The task: among 11 crystals that contain phosphorus, find one with a maximum atomic spin moment of 4.257 μB, within 0.080 μB. Each candidate is calculated in turn with LDA in CP2K 2026.2. Structure relaxation was done separately, with rev-vdW-DF2. Below is the density of states near the Fermi level of each candidate, taken from earlier calculations.

| candidate | DOS within 0.2 eV of the Fermi level (states/eV per atom) |
|---|---|
| CrPTe3 (C2/m) | 0.3 |
| Mn2SbP2 (P6_3/mmc) | 0.6 |
| CrPCl (P-6m2) | 2.3 |
| Mn2PI (P3m1) | 0.4 |
| CrPI (P-6m2) | 0.7 |
| Mn2PbP2 (P6_3/mmc) | 0.6 |
| Fe2PCl (P4mm) | 0.6 |
| MnPSe3 (C2/m) | 0.4 |
| MnCrP2S6 (C2) | 0.3 |
| CrPI (R3m) | 0.6 |
| Cr2PIBr2 (Pmm2) | 0.3 |

We can use a trend here. Earlier results for crystals that contain phosphorus show that the maximum atomic spin moment is mostly smaller where the density of states near the Fermi level is higher. This points to the next candidate. Candidate one is CrPI (P-6m2). Its calculated maximum atomic spin moment is 4.048 μB. This falls short. A lower density of states near the Fermi level should help, so Mn2SbP2 is tried. Its density of states near the Fermi level is 0.6 states/eV per atom, its result 2.450 μB. This goes against the rule of thumb. Mn2SbP2 moved the result away from the target. Other factors matter besides density of states near the Fermi level. The search continues. To bring the value up, the next candidate has a lower density of states near the Fermi level: MnCrP2S6 (0.3 states/eV per atom). The result is 4.270 μB. This is within the tolerance. It is the crystal we were looking for.